## Finding the share of In replaced by Ga that gives In2SbP (R3m) a chosen lattice parameter b

At what share of In replaced by Ga does the lattice parameter b of In2SbP (R3m) reach 4.33 Å, within 0.02 Å? We answer this with calculations using MACE-MPA-0 in MACE. Only the following settings are available for runs: 0, 37.5, 50, 75 and 100 %.

The run at 100 % comes first and gives 4.13 Å.
An initial calculation at the limit of the range gave a value below the target. Only settings in one direction are therefore left, and 50 % follows with 4.28 Å.
A straight line through the last two runs reaches the target at about 33 %. The nearest available setting is 37.5 %, which gives 4.33 Å.
That is within the tolerance, and the search is complete.